### Adjustment of the pressure for a chosen lattice parameter b of Zn2Cu4GeSnSe8 (C2)

I searched for the pressure at which the calculated lattice parameter b of Zn2Cu4GeSnSe8 (C2) equals 11.13 Å within 0.01 Å. All runs used PET-OMAD-S in UPET 0.3.1. I could run the calculations only at the following settings: 0, 0.5, 1 and 1.5 GPa.

At 0 GPa, the first calculation yielded 11.18 Å. The last result was too high, and because pressure usually shortens the lattice parameters, the following run used 0.5 GPa. It returned 11.16 Å. The last step went the right way but not far enough, so I continued to 1 GPa, which gave 11.13 Å. With this value inside the tolerance, I ended the search, having made three runs.